Calculations with PBE (VASP) are used to find the biaxial strain in the (0001) plane that brings the density of LaYAl2O6 (R32) to 5.92 g/cm³, within 0.02 g/cm³. Calculations are available only at the following settings: -2.4, -1.2, 0, +1.2 and +2.4 %.

The first setting, -2.4 %, yields 6.03 g/cm³.

The result so far is too high. Given that stretching a crystal usually lowers its density, -1.2 % is chosen next and yields 5.92 g/cm³.

The target of 5.92 g/cm³ is thus reached within tolerance after two runs.